Calculations with PBEsol in Quantum ESPRESSO 7.5 were run to find the pressure that brought the minimum direct gap of Ga2CdS4 (I-4) to 2.214 eV within 0.006 eV. Only the settings 0, 1.5, 3 and 6 GPa were available for runs.

The search started at 0 GPa, which gave 2.158 eV.

The search started from an end setting, where the value was found to be too low. This left settings on one side only. 3 GPa followed and yielded 2.249 eV.

The last two runs, joined by a straight line, indicated about 1.8 GPa. At 1.5 GPa, the closest available, the result was 2.213 eV.

The result met the target of 2.214 eV within the tolerance, so no further runs were made.

A complete log of the runs, in order of execution, follows.

```
pressure (GPa)  minimum direct gap (eV)
0                                 2.158
3                                 2.249
1.5                               2.213
```